Searching among crystals that contain indium for a crystal with a chosen formation energy

Which of 12 crystals that contain indium has a formation energy of -1.940 eV/atom, to within 0.050 eV/atom? The formation energy is calculated for one candidate after another with PBEsol in VASP 6.6.1.

From earlier calculations, volume per atom is already known for each candidate:

```
candidate      structure  volume per atom (Å³)
CeIn3Hg2Rh         P-4m2                  22.8
YSc2In2N5           Imm2                  12.4
InAg9AuSn           P4mm                  17.5
In2CdGeO6          P-6m2                  13.1
Y2ScInN4            P4mm                  13.2
Ti4AlInN2          P-3m1                  13.5
In3AgO2             R-3m                  21.1
Al3GaIn2As3P3         Cm                  23.2
GaIn4As5             R3m                  27.1
InAg9AuGe             Pm                  17.1
AlIn6Sb7             R3m                  33.9
ScGaIn6O12            R3                  12.2
```

For crystals that contain indium, earlier results indicate that formation energy is mostly higher where volume per atom is larger. The search uses this to pick candidates. The search begins with Al3GaIn2As3P3, which gives -0.362 eV/atom. Too high. Next is ScGaIn6O12, whose volume per atom of 12.2 Å³ is smaller, with a result of -1.925 eV/atom. Being within the tolerance, this crystal concludes the search.